Strain along [001] under uniaxial stress and the transverse strain of ZrHfNb2O8 (P2/m)

At which strain along [001] under uniaxial stress does the transverse strain of ZrHfNb2O8 (P2/m) reach -0.356 %, within 0.050 %? Calculations with PET-OMat-S in UPET answer this. The calculations can be done at -1.6, -0.8, +0.8 and +1.6 % only.

First, a run at -0.8 %. It gives 0.238 %. A value that is too high calls for a change of setting. Since a crystal that is stretched in one direction usually shrinks across it, the change went toward +1.6 %. This gave -0.480 %.

The target falls between the values at -0.8 % and +1.6 %. A run at +0.8 %, in between, gives -0.251 %. Two neighbouring settings, +0.8 % and +1.6 %, bracket the target of -0.356 %. Their results both fall outside the tolerance. No other settings lie between them. The best is +0.8 %, with -0.251 %. Interpolating in a straight line gives about +1.17 %.